### Selecting among crystals that contain arsenic by volume per atom

Here the aim is to find, among 10 crystals that contain arsenic, one with a volume per atom of 27.6 Å³, within 0.4 Å³. The calculations use PBEsol in VASP 6.6.1 and cover one candidate at a time. The following table gives the mean atomic mass of every candidate. This property is known in advance.

```
candidate      structure  mean atomic mass (u)
Ga6In6SbAs2P9         Pm                  69.1
Al2In2SbAs3           C2                  78.8
AlBAs2             P-4m2                  46.9
Ga4InAs2P3            Cm                  63.6
Li2ZnCdAs2         P-4m2                  56.9
Bi2AsTe3           P-3m1                 145.9
Al8AsP7               R3                  31.7
Sb3AsSe3             R3m                  96.7
Ga5InAs2N4          P3m1                  55.8
ZnIn4As4S            R3m                  85.6
```

Earlier results for crystals that contain arsenic show that those with a higher mean atomic mass mostly have a larger volume per atom. This guides the choice.

First, AlBAs2 is calculated. The result is 18.0 Å³.

This is too low. So the next candidate should have a higher mean atomic mass. It is Sb3AsSe3, with a mean atomic mass of 96.7 u. It gives 29.2 Å³.

On a straight line through the last two points, the target lies at a mean atomic mass of about 89.6 u. ZnIn4As4S, with 85.6 u, is nearest among those left. Its result is 26.6 Å³.

The wanted mean atomic mass lies between 85.6 u and 96.7 u, judging by the results and the rule that guided the search. No untried candidate falls in this range. The search therefore ends here, after three runs. The closest value was 26.6 Å³, for ZnIn4As4S.